Crystals that contain boron screened by formation energy

The task: among 11 crystals that contain boron, find one whose formation energy is -0.300 eV/atom, within 0.030 eV/atom. We run PBEsol in VASP for one crystal at a time. From earlier calculations, each candidate has a known volume per atom. The table collects them.

| candidate | structure | volume per atom (Å³) |
|---|---|---|
| GaB2P3 | Imm2 | 14.0 |
| AlB3AsN3 | P3m1 | 8.8 |
| AlB5Sb6 | Cm | 19.6 |
| Al2GaBSb3N | Amm2 | 21.0 |
| Zr2TaMoB8 | Pmmm | 9.4 |
| NbSi2B | R3m | 13.6 |
| Cr4AlGaB4 | Cmmm | 9.3 |
| B6AsP5 | Cm | 11.9 |
| GaIn2B3N6 | Cm | 9.5 |
| FeCoPd2B2 | Fmm2 | 10.2 |
| MnAl2B6 | C2/m | 8.1 |

We can lean on earlier results for crystals that contain boron. In those, crystals with a larger volume per atom mostly had a higher formation energy. The choice follows this trend. First candidate: Cr4AlGaB4. Its formation energy is -0.442 eV/atom. This is too low, so we go to a crystal with a larger volume per atom. That is FeCoPd2B2, with 10.2 Å³. Its result is -0.067 eV/atom. Using a straight line through the last two results, we aim for a volume per atom near 9.6 Å³. The best match left is GaIn2B3N6, at 9.5 Å³. It gives -0.322 eV/atom. GaIn2B3N6 gives -0.322 eV/atom. That meets the target of -0.300 eV/atom. It took three runs.